The search covers 11 crystals that contain selenium, looking for a Young's modulus of 51.32 GPa within 1.00 GPa. I calculated the Young's modulus for one candidate at a time, with r2SCAN+D3(BJ)-ATM in the unnamed plane-wave code. Here is the mean nearest-neighbour distance of each candidate, taken from earlier calculations:

```
candidate          mean nearest-neighbour distance (Å)
MgCdSeS (P3m1)                                  2.5220
MgZnSeS (P3m1)                                  2.3868
In2SeS (P3m1)                                   2.5838
BaAg2GeSe4 (I222)                               2.5465
Ga3InTeSe3 (P3m1)                               2.5281
InSe (P6_3/mmc)                                 2.6449
BaLiAgGeSe4 (I-4)                               2.5522
MoTeSe (R3m)                                    2.5986
WMoSe2S2 (P-6m2)                                2.4662
RuSe2 (CdI2 type)                               2.4801
ZnCdSe2 (P-4m2)                                 2.5046
```

Among crystals that contain selenium, a larger mean nearest-neighbour distance has mostly gone with a lower Young's modulus in earlier results. I used that to guide the choice.

Starting with In2SeS, the calculated Young's modulus is 38.71 GPa. The result is below the target. I therefore moved to a crystal with a smaller mean nearest-neighbour distance, namely Ga3InTeSe3 (2.5281 Å), which gives 41.12 GPa. This is less than the target, which points toward a smaller mean nearest-neighbour distance. RuSe2, with 2.4801 Å, gives 51.77 GPa. This is close enough to the target of 51.32 GPa, so the search ends here, after three runs.